## Finding the number of layers that gives WMoS4 (C2/m) a chosen band gap

Using PBE in CP2K, we search for the number of layers at which the band gap of WMoS4 (C2/m) comes to 0.97 eV, allowing a deviation of 0.02 eV. A relaxation with PBE+D3(BJ) precedes these calculations and fixes the crystal structures. The setting must come from the list 1, 2, 3 and 4 layers, as these are the only values at which a run is possible.

We begin at 1 layer and obtain 1.81 eV. An extreme setting starts the search, and its result exceeds the target. This leaves candidates on one side only. Among them, 3 layers comes next and gives 1.03 eV.

The direction is correct, yet the step falls short. The next run, at 4 layers, lies further on and yields 0.98 eV. This meets the target 0.97 eV within the tolerance and ends the search after three runs.